**Searching crystals that contain tantalum for a given mean nearest-neighbour distance**

The aim is to find, among 12 crystals that contain tantalum, one with a mean nearest-neighbour distance of 2.7101 Å, within 0.0200 Å. Candidates are calculated one by one with r2SCAN in VASP 6.6.1.

The mean atomic mass of each candidate is already known:

| candidate | structure | mean atomic mass (u) |
|---|---|---|
| TaW3Si8 | P2/m | 79.8 |
| TaNbGe4 | F222 | 94.1 |
| TaNbMoP3 | Amm2 | 77.1 |
| TaVSe5 | Cmmm | 89.5 |
| TaMo2 | Fmmm | 124.3 |
| ScTaZnAs | Pmmn | 91.6 |
| Ca2TaInO6 | I4/m | 47.2 |
| Ti2Ta3C5 | I4/mmm | 69.9 |
| TaH2 | fluorite | 61.0 |
| TaSnPb2O6 | P4/mmm | 81.0 |
| TaNb2CO2 | Cm | 68.5 |
| BaLi2Ta2O7 | I4/mmm | 52.1 |

In earlier results for crystals that contain tantalum, mean atomic mass and mean nearest-neighbour distance mostly rise together. A candidate with a higher mean atomic mass is therefore expected to have a larger mean nearest-neighbour distance.

For TaSnPb2O6, the first candidate, the mean nearest-neighbour distance comes out as 2.1858 Å.

Too low. Next comes TaMo2, with a higher mean atomic mass of 124.3 u. Result: 2.7197 Å.

The result lies within the tolerance, so this is the crystal being sought.